The task is to find which of 12 crystals that contain phosphorus has a mean nearest-neighbour distance of 2.97 Å, within 0.04 Å. The mean nearest-neighbour distance is calculated for one candidate at a time, with LDA in SIESTA 5.4.2.

The table below gives the mean atomic mass of each candidate, which is already known.

| candidate | mean atomic mass (u) |
|---|---|
| Ga6AsP3N2 (P1) | 51 |
| Ba3Na3BiP2 (P-6) | 84 |
| AlInP2 (R3m) | 51 |
| Mg3P (Cu3Au type) | 26 |
| Nb4AsP3 (Cc) | 67 |
| CdSnAsP (I2_12_12_1) | 84 |
| B5SbAs2P2 (R3m) | 39 |
| B4PN3 (Cm) | 15 |
| ScRuP (P-62m) | 59 |
| BaInP (P6_3/mmc) | 94 |
| InP (WC type) | 73 |
| AlGaAsP (Pmm2) | 51 |

Earlier results for crystals that contain phosphorus show that those with a higher mean atomic mass mostly have a larger mean nearest-neighbour distance, and we use this to guide the choice of the next candidate. The first candidate is AlInP2, whose mean nearest-neighbour distance comes out at 2.40 Å. The value is too low. A higher mean atomic mass should help, so we take CdSnAsP, whose mean atomic mass is 84 u, and obtain 2.55 Å. The result is too low, so we pick BaInP, which has a higher mean atomic mass of 94 u. Its calculation gives 2.93 Å. This crystal satisfies the target of 2.97 Å, which ends the search.